Finding the biaxial strain in the (0001) plane that gives MgTe (wurtzite) its target strain normal to the plane

Goal: find the biaxial strain in the (0001) plane at which the strain normal to the plane of MgTe (wurtzite) reaches 2.268 %, within 0.200 %. We run PBEsol calculations in VASP. The only settings we can calculate are -2.4, -1.2, +1.2 and +2.4 %.

The run at −1.2 % gives 1.111 %.
So far the value is too low, and a crystal that is stretched in a plane usually gets thinner across it. This points to −2.4 % as the next setting. It gives 2.203 %.
This meets the target of 2.268 %, so no further runs are needed.